Calculations with PBE, run in GPAW, are used to find the biaxial strain in the (010) plane that gives Ni2SiGe (Pmn2_1) a strain normal to the plane of 0.97 % within 0.20 %. The runs are restricted to the settings -2, -1, +1 and +2 %. Intermediate values cannot be computed.

Starting at +1 %, the result is −0.90 %. As a crystal that is stretched in a plane usually gets thinner across it, and the present result is too low, the setting −2 % lies on the appropriate side. Its run gives 2.34 %. From a straight line through the last two points, about −0.7 % is expected to meet the target. The nearest setting is −1 %, and it gives 1.02 %. This value meets the tolerance, and no further runs are needed.